**AsCl3 (R-3): minimum direct gap controlled by pressure**

We sought the pressure at which the minimum direct gap of AsCl3 (R-3) reaches 5.12 eV within 0.03 eV, using B1WC calculations in VASP. Structural relaxation had been carried out beforehand using HSE06+D3. Calculations are available only at the following settings: 0, 1.5, 3 and 6 GPa.

The search started at 1.5 GPa with a result of 4.80 eV.

The value falls short of the target. To establish the direction of change, a second calculation was performed at 0 GPa, yielding 5.11 eV. This agrees with the target of 5.12 eV within the tolerance, and the search ends after two runs.